### Matching a required electronic permittivity within crystals of three elements

The search covers 13 crystals of three elements, and ends when a candidate with an electronic permittivity of 6.775, within 0.300, is found. Each PBEsol calculation is done in Quantum ESPRESSO 7.5. Each candidate's band gap is already known from earlier work and is given in the table below.

| candidate | band gap (eV) |
|---|---|
| ScAl3N4 (P3m1) | 3.01 |
| NaAsF6 (R-3) | 5.10 |
| Na4H3I (Pm-3m) | 2.85 |
| MgAl2O4 (spinel) | 5.23 |
| Si3SnC4 (P-43m) | 1.69 |
| Y2InN3 (P-3m1) | 1.24 |
| ZrGe3O8 (Cmmm) | 1.87 |
| TiPdGe (half-Heusler) | 0.71 |
| YGaN2 (R-3m) | 1.44 |
| Zn2SeS (P-4m2) | 1.55 |
| Na3BS3 (C2/c) | 2.47 |
| GaCuO2 (P6_3/mmc) | 0.95 |
| SnSiO4 (P-6m2) | 2.77 |

For crystals of three elements, previous results suggest that the electronic permittivity is mostly lower when the band gap is larger, and the candidates are chosen with this in mind.

1. The first candidate is MgAl2O4, with an electronic permittivity of 3.120.
2. As the result is too low, the search moves to a smaller band gap, choosing NaAsF6 (5.10 eV). This gives 1.864.
3. For NaAsF6 the result moves away from the target, which shows that the band gap does not decide everything. As the result is too low, the search moves to a smaller band gap, choosing ScAl3N4 (3.01 eV). This gives 5.322.
4. A straight line through the last two results puts the target at a band gap of about 2.13 eV. Of the candidates left, ZrGe3O8 comes nearest (1.87 eV), and it gives 4.758.
5. ZrGe3O8 goes against the expected trend, moving the result away from the target. Other factors besides the band gap must matter. As the result is too low, the search moves to a smaller band gap, choosing Y2InN3 (1.24 eV). This gives 9.130.
6. Drawing a straight line through the two latest results gives a band gap of about 1.58 eV. Zn2SeS, with 1.55 eV, is the nearest of those remaining and gives 6.743.

With this result the crystal sought has been found, and the search ends.